The density of ZrTi4N5 (I4/m) is to be brought to 5.80 g/cm³, within 0.01 g/cm³. The required strain along [100] under uniaxial stress is found by runs with MACE-MPA-0, done in MACE 0.3.16. Calculations can be carried out at -4.5, -3, -1.5 and 0 %, and at no other settings.

At 0 %, a first value of 5.75 g/cm³ is obtained. The present value is too low. The side to search is set by a known relation: stretching a crystal usually lowers its density. Accordingly -3 % is used. It yields 5.84 g/cm³. The target is placed at about -1.7 % by a straight line through the last two runs. The run at -1.5 %, the nearest setting, gives 5.80 g/cm³. This lies within the tolerance of the target. The search is finished after three runs.